# Searching crystals of space group Pnma for a given band gap

Using mBJ calculations in VASP, one crystal at a time, we look among 11 crystals of space group Pnma for a band gap of 1.942 eV, within 0.200 eV. The calculations were done on structures relaxed beforehand with a separate method, PBEsol. Each candidate is listed below together with its mean atomic mass, which is known beforehand.

```
candidate  mean atomic mass (u)
Al2O3                        20
CsCNO                        44
HfPtSi                      134
Cs2S                         99
Ca3AsN                       42
K2S                          37
Na2S                         26
Cs3LiGe4                     87
Li2S                         15
CsCSN                        48
PbZrO3                       69
```

Earlier results for crystals of space group Pnma show that mean atomic mass and band gap mostly move in opposite directions, so that a higher mean atomic mass tends to go with a smaller value of band gap. We use this to guide the choice among the candidates. The search opens with CsCNO, whose band gap is 7.343 eV. Since the result is too high, we choose HfPtSi, whose mean atomic mass of 134 u is higher. The calculation gives 0.000 eV. Joining the last two results by a straight line, we expect the target near a mean atomic mass of 110 u. The closest remaining candidate is Cs2S, at 99 u, which yields 3.798 eV. We now check whether any candidate remains worth computing. The results collected so far, interpreted through the rule that guided the search, indicate that the wanted crystal has a mean atomic mass between 99 u and 134 u. Among the untried candidates there is none with a mean atomic mass in that range, so the search for 1.942 eV ends here after three runs. The closest value we reached was 3.798 eV, belonging to Cs2S.